Target: a density of 5.488 g/cm³, within 0.200 g/cm³. Candidates: 12 crystals of space group R-3m. Method: PBEsol in Quantum ESPRESSO, one candidate at a time. For all candidates, the mean atomic mass is known in advance:

| candidate | mean atomic mass (u) |
|---|---|
| ZrNbC2 | 52.04 |
| Ba2ZnB2O6 | 41.60 |
| TiV2B6 | 23.85 |
| TiSnN2 | 48.65 |
| Cu6Au | 82.61 |
| AlIn3N4 | 53.43 |
| Ta7Co6 | 124.63 |
| HfTi3N4 | 47.26 |
| Pb4SeS3 | 125.49 |
| SrZrN2 | 51.71 |
| NiPd | 82.56 |
| MgGeP2 | 39.72 |

In earlier results for crystals of space group R-3m, the mean atomic mass and the density mostly rise together. A higher mean atomic mass points to a higher density. This guides the search. We start with HfTi3N4. It gives 7.974 g/cm³. Too high. We pick a candidate with a lower mean atomic mass, TiV2B6 (23.85 u). The result is 5.020 g/cm³. A linear estimate from the last two results gives a mean atomic mass of about 27.56 u. The closest remaining candidate is MgGeP2, at 39.72 u. The result is 3.768 g/cm³. Against the rule of thumb, MgGeP2 moved away from the target. Other factors than mean atomic mass matter too. We go on. We continue with Ba2ZnB2O6, whose mean atomic mass is higher at 41.60 u, because the last result is too low. This yields 5.600 g/cm³. This crystal meets the target of 5.488 g/cm³. The search ends here.